The question here is at which shear strain between [100] and [001] the mean nearest-neighbour distance of CuAuSn2 (Pmma) reaches 2.6638 Å, within 0.0010 Å, and calculations with PBEsol in VASP are used to answer it. Only the settings 0, +1.5, +3 and +4.5 % are open to calculation, which means that the value in question has to be located within this fixed set.

A first calculation at 0 % yields 2.6740 Å. The search began at an end of the available settings, where the result proved too high. With every remaining option on the opposite side, the natural next step was +1.5 %, and it produced 2.6677 Å. A straight line through the last two runs reaches the target at about +2.4 %. The nearest available setting is +3 %, which gives 2.6606 Å. With +1.5 % and +3 % adjacent among the available settings and their results lying on opposite sides of 2.6638 Å, no setting remains that could satisfy the tolerance. The nearest result, 2.6606 Å, comes from +3 %. A linear estimate between the two suggests that the target would be met at about +2.3 %.

For reference, the table below lists every run discussed so far, arranged in the sequence in which each was made.

| strain (%) | mean nearest-neighbour distance (Å) |
|---|---|
| 0 | 2.6740 |
| 1.5 | 2.6677 |
| 3 | 2.6606 |